Using PBE in GPAW, we determine the share of I replaced by Cl at which Cs2SnI6 (Fm-3m) attains a mean nearest-neighbour distance of 2.967 Å, to within 0.020 Å. We compute this quantity only at 0, 33.3, 50, 83.3 and 100 %.

We start at 33.3 % and obtain 3.037 Å. The value exceeds the target. Since one run does not reveal the direction, we calculate a second point at 50 % and obtain 2.966 Å. This run satisfies the tolerance and completes the search. Interpolating between the runs places a value of exactly 2.967 Å at about 49.8 %.